# Finding the biaxial strain in the (001) plane that sets the volume per atom of NbP (I4_1md)

The question is at which biaxial strain in the (001) plane the volume per atom of NbP (I4_1md) reaches 16.10 Å³, within 0.02 Å³. Calculations with PET-OMat-S in UPET answer it. Runs are available only at -1, -0.5, 0, +0.5 and +1 %.

Starting at +0.5 %, the calculation gives 16.26 Å³. The last result was too high. The next setting was chosen on the side indicated by a known effect. That effect is that stretching a crystal usually gives it more volume. With -0.5 %, the value is 16.09 Å³. This is within the tolerance of the target, so the search stops. Interpolation between the runs puts an exact 16.10 Å³ at about -0.441 %.